The task is to find the pressure at which Al (fcc) has an entropy at 298 K of 25.8 J/(K·mol of atoms), within 0.3 J/(K·mol of atoms). The runs use PET-OMAD-S in UPET. The setting must be one of 0, 3, 6 and 12 GPa, as no other runs are possible.

The first run, at 12 GPa, gives 21.6 J/(K·mol of atoms). Result of the first run: too low, at an extreme setting. That leaves the settings on one side only. Next: 6 GPa, which gives 23.6 J/(K·mol of atoms). By a linear estimate from the last two runs, the target lies near -0.6 GPa. The closest setting available, 0 GPa, gives 26.6 J/(K·mol of atoms). Drawing a straight line through the last two results puts the target at about 1.6 GPa, so 3 GPa is run next and gives 24.9 J/(K·mol of atoms). Final answer: none of the settings works. The results for 0 GPa and 3 GPa, two neighbouring settings, bracket the target of 25.8 J/(K·mol of atoms), but both lie outside the tolerance. The best is 0 GPa, with 26.6 J/(K·mol of atoms). Linear interpolation reaches the target at roughly 1.4 GPa.